This memo tracks a search through 10 crystals of space group I-4 for a minimum direct gap of 1.496 eV, within 0.100 eV. Each candidate is run separately with PBEsol in VASP 6.6.1. The mean nearest-neighbour distance for each candidate is already known from earlier calculations:

```
candidate  mean nearest-neighbour distance (Å)
NaLaAu4O8                                 2.08
Zr2HfTiO8                                 1.97
ZnHgSnS4                                  2.37
Ga5AsP4                                   2.36
ZnSO4                                     1.56
Hf2TaAlO8                                 1.90
YV2BiO8                                   1.84
Si4Ge5Sn                                  2.42
AlPSe4                                    2.26
MgAg2SiO4                                 1.86
```

Within crystals of space group I-4, the minimum direct gap is mostly smaller when the mean nearest-neighbour distance is larger, based on earlier results. We lean on that here.

We start with Zr2HfTiO8. Its minimum direct gap is 3.483 eV. Too high. Next is ZnHgSnS4, whose mean nearest-neighbour distance is larger at 2.37 Å, and it gives 1.228 eV. A linear estimate from the last two points lands at about 2.32 Å for mean nearest-neighbour distance. The closest remaining candidate is Ga5AsP4 (2.36 Å), which gives 1.535 eV. That matches the target of 1.496 eV, and the search ends with this crystal.